# Looking for the pressure that gives AlP (zinc blende) the wanted band gap

Task: tune the pressure until AlP (zinc blende) has a band gap of 1.384 eV, within 0.006 eV. All runs are PBEsol in ABINIT. The available settings are limited to 0, 1.5, 3 and 6 GPa, and the answer must be sought among these.

At 0 GPa the first run comes out at 1.445 eV. Since the first run already used an extreme setting and its value was too high, the search can only move one way. 3 GPa is next and gives 1.381 eV. That is within the tolerance, so the search stops here after two runs.